### Using pressure to adjust the mean nearest-neighbour distance of GePb3C2 (P3m1)

Calculations with MACE-MPA-0 in MACE 0.3.16 are used to answer one question: at which pressure does GePb3C2 (P3m1) reach a mean nearest-neighbour distance of 2.4237 Å, within 0.0020 Å? The available settings are limited to 0, 1, 2 and 3 GPa. Other settings cannot be computed.

The search begins at 2 GPa, and this run gives 2.4368 Å. Here the result is too high. Since pressure usually brings the atoms closer together, we can tell where to look rather than guess. The next run uses 3 GPa, and it yields 2.4248 Å. This meets the target of 2.4237 Å within the tolerance. The search took two runs.